Biaxial strain in the (0001) plane as a control on the minimum direct gap of S (P3_121)

Using r2SCAN+D4 in VASP, we look for the biaxial strain in the (0001) plane that brings the minimum direct gap of S (P3_121) to 2.655 eV, within 0.007 eV. The answer has to come from a fixed set of settings, because runs are possible only at 0, +0.75, +1.5 and +2.25 %.

We begin at 0 %, which gives 2.597 eV. Our first choice is the setting at one end of the range, and the result is too low. Only one side is left to search. We continue with +1.5 %, which gives 2.671 eV.

The target lies between the results at 0 % and +1.5 %, so we run next at +0.75 %, between the two. It gives 2.635 eV. No available setting meets the tolerance. The target of 2.655 eV falls between +0.75 % and +1.5 %, of which +1.5 % comes closer with 2.671 eV. Interpolating linearly between them, we expect the target at roughly +1.17 %.